The question addressed here was at which strain along [100] under uniaxial stress the density of ZrSnPb2O6 (Pmm2) would equal 8.127 g/cm³ to within 0.005 g/cm³. It was answered with PBE calculations in CP2K 2026.2. The grid of settings comprised -1.5, -0.75, 0, +0.75 and +1.5 % only.

Starting at 0 %, we obtained 8.076 g/cm³. The result was too low. It is known that stretching a crystal usually lowers its density. The search therefore moved to -0.75 %, and this run gave 8.101 g/cm³.

From the last two points, a linear estimate put the target at roughly -1.53 %. The closest setting, -1.5 %, was used next and gave 8.124 g/cm³. The result met the target of 8.127 g/cm³ within the tolerance, so no further runs were made.